Finding the pressure that gives PtSnS4 (P2/m) a chosen mean nearest-neighbour distance

The task is to find the pressure that brings the mean nearest-neighbour distance of PtSnS4 (P2/m) to 2.4174 Å, within 0.0008 Å. Each run is a PET-OMat-S+D3(BJ) calculation in UPET. Only the settings 0, 1, 2 and 4 GPa are open to us.

We begin at 1 GPa. The result is 2.4214 Å. At this point the value is too high. A known fact helps here: pressure usually brings the atoms closer together. It points the search toward 2 GPa. The value for 2 GPa is 2.4175 Å. That result is close enough to the target of 2.4174 Å. The search stops here.